For ZrN (NiAs type), we looked for the biaxial strain in the (0001) plane at which the volume per atom was 11.235 Å³, give or take 0.050 Å³. We ran PBEsol in GPAW at one setting after another. We restricted ourselves to -3, -1.5, 0, +1.5 and +3 %, because no calculations could be carried out at any other setting.

The first run, at 0 %, gave 11.719 Å³. We were too high at this stage. Since stretching a crystal usually gives it more volume, we moved to -1.5 %, on the side that should correct this. That run gave 11.457 Å³. A straight line through the last two runs reached the target at about -2.8 %. The nearest setting available was -3 %, which gave 11.208 Å³. Since this was close enough to the target of 11.235 Å³, no further runs were needed.